Matching a wanted Young's modulus within crystals that contain iodine

The aim is to find, among 15 crystals that contain iodine, a crystal with a Young's modulus of 157 GPa, accepted within 6 GPa. Each candidate is calculated separately with PBEsol, using the unnamed plane-wave code.

Before the search begins, the volume per atom of each candidate is taken from earlier calculations and listed in the table that follows.

| candidate | volume per atom (Å³) |
|---|---|
| InI (Cmcm) | 34.6 |
| RbAuI2Br (P-1) | 37.0 |
| MgHf4ZnI2N6 (I4/mmm) | 14.7 |
| Bi4AsIO4 (C2/m) | 19.5 |
| Mg2AsI (P3m1) | 31.2 |
| Cs2PtI4 (P4/mmm) | 48.6 |
| K4IBr2Cl (I4/mmm) | 31.5 |
| Cs2PtI2Cl2 (Cmmm) | 39.7 |
| NaLi3I4 (Pm-3m) | 27.7 |
| RbPbI3 (Cmcm) | 42.5 |
| CsK3I2Cl2 (I4/mmm) | 40.5 |
| RbAg2I3 (Cmcm) | 37.1 |
| Cs3KI2Cl2 (I4/mmm) | 47.2 |
| CsAg2ICl2 (P2_1/m) | 31.7 |
| FePI (Pmn2_1) | 17.4 |

Among crystals that contain iodine, a larger volume per atom has mostly gone with a lower Young's modulus in earlier results. This trend guides the choice of candidates.

The first candidate is Mg2AsI, with a calculated Young's modulus of 23 GPa. The last result falls short of the target, so MgHf4ZnI2N6 is calculated next, with a smaller volume per atom of 14.7 Å³. It gives 158 GPa. With this result inside the tolerance, the crystal is identified, and the workflow stops after two runs.